# Lattice parameter c of Nb2As3P (C2/m) tuned by share of Nb replaced by Ta

The question was at which share of Nb replaced by Ta the lattice parameter c of Nb2As3P (C2/m) came to 13.795 Å, within 0.002 Å. This was answered by MACE-MPA-0 calculations in MACE. Only the settings 0, 25, 50, 75 and 100 % were available for runs.

First run at 100 %: 13.789 Å.

The result of the first run, made at an end of the range of settings, was too low. That left only the settings on one side. 50 % was tried next and gave 13.806 Å.

A straight line through the last two runs reached the target at about 82 %. The nearest available setting was 75 %, which gave 13.794 Å.

The search ended here, since the result was inside the tolerance. Total: three runs.

The full list of runs, in order of execution, is given below.

```
share replaced (%)   c (Å)
100                 13.789
50                  13.806
75                  13.794
```